This section searches 15 films that contain gallium for one with an electron affinity of 3.98 eV within 0.07 eV. Each candidate's electron affinity is calculated in turn with PBEsol, using VASP.

The band gap of each candidate is known from earlier calculations and is listed below.

<table>
<tr><th>candidate</th><th>crystal structure</th><th>film</th><th>band gap (eV)</th></tr>
<tr><td>AlGa2As3(010)</td><td>Imm2</td><td>18.1 Å</td><td>0.79</td></tr>
<tr><td>LiGaSeS(100)</td><td>Pmn2_1</td><td>7.8 Å</td><td>2.13</td></tr>
<tr><td>Al2GaN3(010)</td><td>Imm2</td><td>9.4 Å</td><td>2.22</td></tr>
<tr><td>GaInTl2Se4(110)</td><td>P2/m</td><td>13.6 Å</td><td>1.11</td></tr>
<tr><td>AlGa2Sb2As(11-20)</td><td>P3m1</td><td>4.2 Å</td><td>1.32</td></tr>
<tr><td>SrAlGaSe4(101)</td><td>P4/nbm</td><td>12.0 Å</td><td>1.83</td></tr>
<tr><td>GaInCu2O4(11-20)</td><td>P-3m1</td><td>7.8 Å</td><td>0.31</td></tr>
<tr><td>Li2Ga2Se3S(010)</td><td>Cm</td><td>5.9 Å</td><td>1.53</td></tr>
<tr><td>GaIn2P3(100)</td><td>Imm2</td><td>8.1 Å</td><td>1.24</td></tr>
<tr><td>NaLiGa2Te4(100)</td><td>I-4</td><td>16.9 Å</td><td>1.47</td></tr>
<tr><td>Ga3AlN4(010)</td><td>Cm</td><td>6.3 Å</td><td>2.06</td></tr>
<tr><td>AlGa2In3P6(100)</td><td>C2</td><td>6.0 Å</td><td>0.72</td></tr>
<tr><td>Ga3Sb2As(010)</td><td>Imm2</td><td>12.7 Å</td><td>0.30</td></tr>
<tr><td>Y2AlGaN4(010)</td><td>Cm</td><td>3.5 Å</td><td>1.77</td></tr>
<tr><td>La2AlGaO6(100)</td><td>I4/m</td><td>5.4 Å</td><td>3.31</td></tr>
</table>

In earlier work on films that contain gallium, those with a larger band gap were mostly found to have a smaller electron affinity. Candidates are picked with this in mind.

La2AlGaO6(100) is taken first, and its electron affinity is 2.50 eV. Since the result is below the target, Li2Ga2Se3S(010) is chosen next for its smaller band gap of 1.53 eV. Its result is 4.28 eV. Linear estimate from the last two results: band gap about 1.83 eV. Closest remaining candidate: SrAlGaSe4(101), at 1.83 eV. Result: 3.93 eV. That matches the target of 3.98 eV to within tolerance, so this crystal is the one sought, found after three runs.